At which biaxial strain in the (001) plane does the maximum zone-centre phonon frequency without LO shift of Cd2SeS (P-4m2) reach 233.4 cm⁻¹, within 0.4 cm⁻¹? PBE calculations in GPAW answer this. Only -0.75, 0, +0.75 and +1.5 % are available as settings for the runs.

The first run, at 0 %, gives 237.0 cm⁻¹. This exceeds the target, and one point cannot tell the direction. A second run at −0.75 % gives 240.4 cm⁻¹. A straight line through the last two runs reaches the target at about +0.79 %. The nearest available setting, +0.75 %, gives 233.6 cm⁻¹. With this run the target 233.4 cm⁻¹ is met within the tolerance. The search is complete after three runs.